# Search over strain along [0001] under uniaxial stress for a chosen minimum direct gap of InSe (R3m)

The aim is to find the strain along [0001] under uniaxial stress that brings the minimum direct gap of InSe (R3m) to 0.347 eV, with a tolerance of 0.010 eV. Runs were done with PW91 in VASP. Geometries were taken from a previous relaxation with PBE+D3(BJ). Apart from 0, +1, +2 and +3 %, no settings are accessible to the runs.

Starting at 0 %, the result is 0.272 eV.

+1 % was taken next, giving 0.341 eV. This follows because the first run, made at an extreme setting, was too low, so only settings on one side were left.

The target of 0.347 eV is thus met within tolerance, and the search stops here.